This search looks for a crystal with a defect formation energy of 2.43 eV, within 0.20 eV, among 9 point defects in crystals that contain oxygen. Each candidate is calculated separately with LDA as implemented in SIESTA.

Values of maximum shift of a host atom for the candidates, as obtained in earlier calculations, are collected below.

```
candidate  crystal structure                                      defect  max. shift of a host atom (Å)
Na4SnO3                   Cc  Na vacancy (site 4 of 4), cell of 31 atoms                          0.303
SnO2                P4_2/mnm            F interstitial, cell of 25 atoms                          0.385
Zn3GeO4                  R3m  Zn vacancy (3-fold site), cell of 31 atoms                          1.791
SiO2                P4_2/mnm                 O vacancy, cell of 23 atoms                          0.083
HfSnO4                  Cmmm         Sn-on-Hf antisite, cell of 24 atoms                          0.018
Zn4SiGeO8                I-4  O vacancy (next to 1 Si), cell of 27 atoms                          0.391
WMoO4                  P-6m2            O interstitial, cell of 25 atoms                          0.652
TiO2                  P6_222                 O vacancy, cell of 26 atoms                          0.424
Mg2ZnCdO4               P3m1                Zn vacancy, cell of 31 atoms                          0.198
```

For point defects in crystals that contain oxygen, earlier results indicate that the defect formation energy is mostly lower where the maximum shift of a host atom is larger. This trend is used to select the next candidate.

The Sn-on-Hf antisite in HfSnO4 is calculated first. Its defect formation energy is 6.33 eV.

The result is too high. The next candidate therefore has a larger maximum shift of a host atom: the O interstitial in WMoO4, at 0.652 Å, which gives 2.39 eV.

The value is within the tolerance of the target, so this is the crystal that was looked for, and two runs were needed.